The question was at which strain along [110] under uniaxial stress the uniaxial stress of CaF2 (fluorite) reaches -0.807 GPa, within 0.200 GPa. I answered it with SevenNet-l3i5 calculations in SevenNet. Only -2, -1, +1 and +2 % are available as settings for these runs.

The first run, at -2 %, gave -1.736 GPa. With the current value too low, and given that more stretching needs more tensile stress, the sensible next step was -1 %. It produced -0.853 GPa. This lands close enough to the target of -0.807 GPa, and the search ended after two runs.